Finding the biaxial strain in the (100) plane that gives MgHgF4 (Cmmm) a chosen in-plane stress

Which biaxial strain in the (100) plane gives MgHgF4 (Cmmm) an in-plane stress of 1.55 GPa, within 0.30 GPa? Calculations with PBE, carried out in VASP, settle this. No settings other than -1.6, -0.8, +0.8 and +1.6 % can be run.

The first setting tried is −1.6 %. It gives −3.54 GPa. Because more stretching needs more tensile stress, the search can respond to a value that is too low in a definite way. It continues with +0.8 %. That run gives 1.54 GPa. This result is within the tolerance. No further run is needed.